# Crystals that contain scandium screened for a target maximum zone-centre phonon frequency without LO shift

A crystal with a maximum zone-centre phonon frequency without LO shift of 229.60 cm⁻¹ (tolerance 20.00 cm⁻¹) is sought among 13 crystals that contain scandium. Each candidate is calculated in turn, using PBEsol in SIESTA. The table below lists the mean nearest-neighbour distance for each candidate, as obtained in earlier calculations.

| candidate | structure | mean nearest-neighbour distance (Å) |
|---|---|---|
| ScAuPb2 | Heusler | 3.12 |
| LaScO3 | P3m1 | 2.18 |
| ScCd | CsCl type | 3.00 |
| Sc3GaO | Pm-3m | 2.34 |
| NaScSn | half-Heusler | 2.91 |
| ScAs | rock salt | 2.71 |
| ScAlO3 | C2/c | 1.91 |
| ScPt | CsCl type | 2.82 |
| LiScSn | half-Heusler | 2.72 |
| Sc3BiO6 | R3 | 2.09 |
| ScAlO3 | P4/mbm | 1.92 |
| Sc2In3N5 | R-3m | 2.28 |
| MgScTlAg | F-43m | 2.97 |

The selection was guided by earlier results for crystals that contain scandium, according to which those with a larger mean nearest-neighbour distance mostly have a lower maximum zone-centre phonon frequency without LO shift.

1. First run, ScAuPb2: maximum zone-centre phonon frequency without LO shift 144.39 cm⁻¹.
2. Since the result is too low, MgScTlAg follows, its mean nearest-neighbour distance being smaller at 2.97 Å. It gives 243.53 cm⁻¹.

This crystal is the one sought, and the search ends here.